Screening crystals of space group P-1 for a given band gap

Which of these 12 crystals of space group P-1 has a band gap of 1.015 eV, within 0.200 eV? We calculate the band gap with PBEsol in GPAW, one candidate at a time.

Before starting, it helps to look at what is already known. The formation energy of each candidate has been calculated before and is given below.

```
candidate      formation energy (eV/atom)
PdPt3Se4S4                          -0.29
Cs2SiTe4                            -0.59
Ca2MgBi2H4O10                       -1.61
TaVS5                               -0.75
Ca2MgSb2H4O10                       -1.84
Li4Sc2BiSbS8                        -1.28
Hf4ZnAlGa5Ag                        -0.40
Ca2MgP2H4O10                        -2.32
Ca2MgAs2H4O10                       -1.91
Rh2SbSe8                            -0.27
HfTiSn2O8                           -2.49
RhSb2Se8                            -0.15
```

We can use what is known about crystals of space group P-1. In earlier results, those with a higher formation energy mostly had a smaller band gap, and we choose the next candidate accordingly.

The search starts at HfTiSn2O8, and the band gap we obtain is 2.063 eV. Since we are above the target, we move to a higher formation energy. The candidate is Ca2MgAs2H4O10 (-1.91 eV/atom), and it gives 3.995 eV. Here the rule of thumb fails: Ca2MgAs2H4O10 takes us further from the target. The formation energy alone does not decide the result, but we continue. To bring the result down, we pick a crystal with a higher formation energy, namely Hf4ZnAlGa5Ag at -0.40 eV/atom. The calculation gives 0.000 eV. From the last two results, a straight line suggests a formation energy of roughly -0.78 eV/atom. Among the candidates still open, TaVS5 is closest with -0.75 eV/atom. It gives 0.000 eV. That is too low, so we turn to a crystal with a lower formation energy: Li4Sc2BiSbS8, with -1.28 eV/atom. It gives 1.091 eV. So this crystal fits the target within the tolerance, and we stop here.